## Maximum zone-centre phonon frequency without LO shift across crystals that contain tin and the search for a target value

The task is to pick out, from 9 crystals that contain tin, a crystal whose maximum zone-centre phonon frequency without LO shift is 885.5 cm⁻¹ within 30.0 cm⁻¹. Each candidate is calculated in turn with PET-MAD-S 1.6, using UPET.

From earlier calculations, the bulk modulus of each candidate is already known. Here they are:

<table>
<tr><th>candidate</th><th>bulk modulus (GPa)</th></tr>
<tr><td>InAuSn2 (P4/mmm)</td><td>61.5</td></tr>
<tr><td>Si2Ge3Sn2C (R3m)</td><td>73.3</td></tr>
<tr><td>KSn2As2 (R-3m)</td><td>36.5</td></tr>
<tr><td>GeSn2C (P-4m2)</td><td>79.8</td></tr>
<tr><td>Si4SnC5 (Cm)</td><td>194.6</td></tr>
<tr><td>Sn6Te2SeS3 (C2/m)</td><td>36.8</td></tr>
<tr><td>Si5SnC6 (Pm)</td><td>196.7</td></tr>
<tr><td>InCu3Ag2Sn2 (Pm)</td><td>80.1</td></tr>
<tr><td>SiSnPb3 (R3m)</td><td>39.5</td></tr>
</table>

Among crystals that contain tin, a higher bulk modulus has mostly gone with a higher maximum zone-centre phonon frequency without LO shift in earlier results. That helped decide which candidate to try.

First came Sn6Te2SeS3. Its maximum zone-centre phonon frequency without LO shift came out at 171.6 cm⁻¹. That is too low, so the next candidate has a higher bulk modulus: Si5SnC6, with 196.7 GPa. It gave 890.7 cm⁻¹. Since that is close enough to 885.5 cm⁻¹, this crystal is the one the search was meant to find, and the search ends after two runs.